# A search among crystals with the cubic perovskite structure for a given lattice parameter a

The aim is to identify, among 10 crystals with the cubic perovskite structure, one with a lattice parameter a of 5.14 Å within 0.07 Å. The candidates are calculated one after the other with PBE in VASP 6.6.1.

For all candidates the mean atomic mass is known in advance. The values are given in the following table.

```
candidate  mean atomic mass (u)
BaCaSe3                    82.9
NaYbF3                     50.6
GaInPb3                   161.2
WBrF3                      64.1
YbAuS3                     93.2
AgPdS3                     62.1
LaRhS3                     67.6
KMgF3                      24.1
BaAgF3                     60.4
CaBiCl3                    71.1
```

The choice is guided by a trend seen in earlier results for crystals with the cubic perovskite structure: among them, a higher mean atomic mass mostly goes with a larger lattice parameter a.

The search begins with LaRhS3, and its lattice parameter a is found to be 5.47 Å.

The value is too high. The next candidate is therefore NaYbF3, whose mean atomic mass is lower, at 50.6 u, and for which 4.12 Å is obtained.

From a straight line through the two most recent results, a mean atomic mass of about 63.4 u is expected to meet the target. The next candidate is WBrF3, whose mean atomic mass of 64.1 u comes closest, and the result is 4.16 Å.

The search closes without a crystal being identified. From the values computed so far and from the guiding rule, a mean atomic mass between 64.1 u and 67.6 u is indicated for the sought crystal. No candidate that remains untried lies within this range. The nearest value, 5.47 Å, was found for LaRhS3.